At which share of Se replaced by S does BiSbTeSe2 (single layer) have a band gap of 1.423 eV? A deviation of up to 0.020 eV is accepted. The search uses HSE06@PBE calculations run in GPAW. The calculations used structures relaxed earlier with PBEsol. Calculations can be performed at 0, 12.5, 50, 75 and 100 % and at no other setting.

The first run is made at 100 %. It gives 1.726 eV. Step one took the extreme setting. The value came out too high. This leaves settings on a single side. 50 % is chosen next. The result is 1.537 eV.

By a straight line through the last two points, the target lies near 20 %. 12.5 % is the nearest setting available. It yields 1.416 eV. The target of 1.423 eV is met within the tolerance. The search stops here.